At which strain along [001] under uniaxial stress does the volume per atom of La2CuO4 (I4/mmm) come to 13.434 Å³ within 0.010 Å³? This was determined from a series of r2SCAN calculations performed with VASP. Runs are available at -1, 0, +1 and +2 % and at no other settings.

A calculation at 0 % gives a value of 13.456 Å³. Because stretching a crystal usually gives it more volume, a result that is too high points towards -1 %. The calculation at that setting gives 13.406 Å³. Settings -1 % and 0 % are adjacent among those available, and the target of 13.434 Å³ lies between their results, yet neither result falls within the tolerance. The closer of the two is 0 %, with 13.456 Å³. A linear interpolation between the two results reaches the target at about -0.4 %.